We want to find the biaxial strain in the (0001) plane at which Ge (P6_3/mmc) has a mean nearest-neighbour distance of 2.5050 Å, give or take 0.0020 Å. To find it, we run PBE calculations in CP2K. The available settings are limited to -0.75, 0, +0.75 and +1.5 %.

The first run, at +1.5 %, gives 2.5149 Å. Our current value is too high, and stretching a crystal usually moves its atoms apart. The search therefore moves to +0.75 %, which gives 2.5055 Å. The result is close enough to the target, so we are done after two runs.